## Finding the pressure at which Zn2CdHgS4 (P3m1) reaches a target density

To find the pressure that brings the density of Zn2CdHgS4 (P3m1) to 5.704 g/cm³ (tolerance 0.020 g/cm³), we ran a series of Stillinger-Weber calculations in LAMMPS. Only the settings 0, 2, 4, 6 and 8 GPa are accessible in the present set of runs.

A first calculation at 0 GPa results in 5.339 g/cm³. At this stage the result was too low. It is known that pressure raises the density, so 4 GPa was chosen next, giving 5.580 g/cm³. The linear estimate from the last two runs is about 6.1 GPa. Choosing the nearest setting, 6 GPa, gives 5.700 g/cm³. This lies within the tolerance, and the search for 5.704 g/cm³ ended after three runs.